The aim is to find, among 8 crystals that contain arsenic, a crystal whose density of states near the Fermi level is 0.51 states/eV per atom to within 0.02 states/eV per atom. The density of states near the Fermi level was computed with r2SCAN in the unnamed plane-wave code, one candidate at a time. All structures were taken from an earlier relaxation with LDA.

The following table gives the known mean atomic mass of each candidate.

| candidate | structure | mean atomic mass (u) |
|---|---|---|
| CaMn2AsP | P3m1 | 51.2 |
| Hg2AsI | R3m | 150.8 |
| Ta2AsP | Imm2 | 116.9 |
| NiSiAs | half-Heusler | 53.9 |
| Ga2In2As3F3 | R3 | 65.1 |
| Ga5AsP2N2 | R3m | 51.3 |
| ZrHfAs3Se | P4mm | 95.6 |
| In4As3N | R3m | 87.3 |

The choice is guided by earlier results for crystals that contain arsenic: those with a higher mean atomic mass mostly have a lower density of states near the Fermi level.

The first candidate is Hg2AsI, whose density of states near the Fermi level comes out as 0.06 states/eV per atom.

Since the result is too low, we moved to a lower mean atomic mass and calculated Ga2In2As3F3 (65.1 u), obtaining 0.18 states/eV per atom.

Too low a value calls for a lower mean atomic mass. The next candidate is CaMn2AsP, at 51.2 u, and it gives 0.55 states/eV per atom.

A linear estimate from the last two results places the target near a mean atomic mass of 52.7 u. The closest remaining candidate is NiSiAs, at 53.9 u, which gives 0.52 states/eV per atom.

This crystal is the one we were looking for, and the search ends here.